For GaAlN2 (Cm), which biaxial strain in the (100) plane brings the mean nearest-neighbour distance to 1.918 Å, within 0.001 Å? We calculate it with MACE-MPA-0, using MACE. The settings we can actually compute are -0.75, 0, +0.75 and +1.5 %, and no others.

The first calculation is at -0.75 %, and it gives 1.909 Å. The current value is too low, and stretching a crystal usually moves its atoms apart. So the next run uses 0 %. The result is 1.918 Å. That lands within the tolerance around the target 1.918 Å, and we stop.